Among 12 crystals with the rock-salt structure, I searched for one with a band gap of 6.20 eV, within 0.20 eV. The calculations used G0W0@LDA in ABINIT, one candidate per run. I took structures that had already been relaxed with r2SCAN.

For all candidates, the mean atomic mass is known beforehand:

```
candidate,mean atomic mass (u)
BaTe,132.47
TlCl,119.91
KF,29.05
PbSe,143.09
NaI,74.95
RbI,106.18
CaS,36.07
NaBr,51.45
KBr,59.50
InCl,75.13
ZnO,40.69
CaO,28.04
```

The choice was guided by earlier results for crystals with the rock-salt structure. In those, a higher mean atomic mass mostly came with a smaller band gap. I started with InCl, which gives 2.60 eV. Too low, so I picked CaO, whose mean atomic mass is lower at 28.04 u. Its result is 6.17 eV. That matches the target of 6.20 eV. The search ends with this crystal, after two runs.